### A search for electron affinity among films with (001) faces

The aim is to find, among 14 films with (001) faces, one with an electron affinity of 4.743 eV, give or take 0.100 eV. Candidates are calculated one by one with PBEsol in GPAW. For every candidate, earlier calculations provide the mean nearest-neighbour distance, listed below.

| candidate | crystal structure | film | mean nearest-neighbour distance (Å) |
|---|---|---|---|
| ZrTiO4(001) | I4_1/a | 7.8 Å | 1.8845 |
| RhSbS(001) | P2_13 | 6.0 Å | 2.3720 |
| InS(001) | Pnnm | 7.9 Å | 2.5302 |
| MgO(001) | rock salt | 12.6 Å | 2.1031 |
| SiO2(001) | P4_32_12 | 9.1 Å | 1.6107 |
| RbCl(001) | rock salt | 19.6 Å | 3.2540 |
| K2Na3Cl5(001) | – | 14 Å, K at the surface | 2.8025 |
| SnO2(001) | rutile | 4.8 Å | 1.9661 |
| RbFeS2(001) | C2/c | 9.5 Å | 2.4026 |
| Mg3Zn2O5(001) | Immm | 22.5 Å | 2.0837 |
| LaTaO4(001) | P2_1/c | 11.5 Å | 1.9895 |
| MgS(001) | rock salt | 12.9 Å | 2.5530 |
| CsSi(001) | Cmcm | 7.8 Å | 2.9869 |
| Hf3V2O10(001) | – | 8 Å, V at the surface | 1.9005 |

Among films with (001) faces, a larger mean nearest-neighbour distance has mostly gone with a smaller electron affinity in earlier results. That is used here to pick candidates.

1. For the first candidate, RbCl(001), the calculated electron affinity is 1.246 eV.
2. That is too low, so a crystal with a smaller mean nearest-neighbour distance is next: MgO(001), whose mean nearest-neighbour distance is 2.1031 Å. It gives 1.556 eV.
3. The result is below the target. Moving to a smaller mean nearest-neighbour distance, we try SiO2(001) (1.6107 Å), which gives 4.713 eV.

That is a match, which ends the search after three runs.